**Selecting among crystals that contain hafnium by their bulk modulus**

The aim is to find, among 10 crystals that contain hafnium, a crystal whose bulk modulus is 225.0 GPa to within 4.0 GPa. Candidates were calculated one after another using PET-MAD-S 1.6 in UPET.

The following table lists the formation energy of each candidate, taken from earlier calculations.

```
candidate,structure,formation energy (eV/atom)
ZrHfTi2Si2Ge2,Pm,-0.7703
Zr4HfTaNbN7,Cm,-1.7071
HfTiSiC,Pmc2_1,-0.4385
HfTi5N6,P-6m2,-1.8889
Hf3Si3N8,Pm,-1.3690
Hf2W,Cmmm,0.1633
Zr2HfN4,Imma,-1.8859
HfTiW2Mo2,Imm2,-0.0832
Sr2HfSe4,I4/mmm,-1.8796
Zr2Hf2C3N,R3m,-1.3584
```

The selection is guided by earlier results for crystals that contain hafnium: in these, a higher formation energy mostly goes with a lower bulk modulus.

Starting with ZrHfTi2Si2Ge2, the result is 126.3 GPa. As the result falls short of the target, the search moves to a lower formation energy. The next candidate, HfTi5N6 (-1.8889 eV/atom), yields 254.7 GPa. Linear estimate from the last two points: target at a formation energy of about -1.6302 eV/atom. Closest remaining candidate: Zr4HfTaNbN7, at -1.7071 eV/atom. Result: 223.7 GPa. The result falls within the tolerance, so this crystal is the one that was looked for, and the search ends after three runs.